At which share of Cd replaced by Mg does the band gap of CdSnO2 (single layer) come to 2.21 eV, within 0.03 eV? This was determined from r2SCAN calculations performed in the unnamed plane-wave code. The crystal structures used in these calculations had previously been relaxed with PBEsol. Runs are available at 0, 25, 50, 75 and 100 % and at no other settings.

The first calculation, at 100 %, gave 2.85 eV. An extreme setting was used for the first run, and its value exceeded the target. The remaining candidates therefore all lay to one side of it. Moving to 50 % gave 2.12 eV. The target is enclosed by the results at 50 % and 100 %. The intermediate setting 75 % was therefore calculated and returned 2.19 eV. The result is within the tolerance, and no further runs were needed. In total the search took three runs.

For reference, the runs described above are summarised below in chronological order.

| share replaced (%) | band gap (eV) |
|---|---|
| 100 | 2.85 |
| 50 | 2.12 |
| 75 | 2.19 |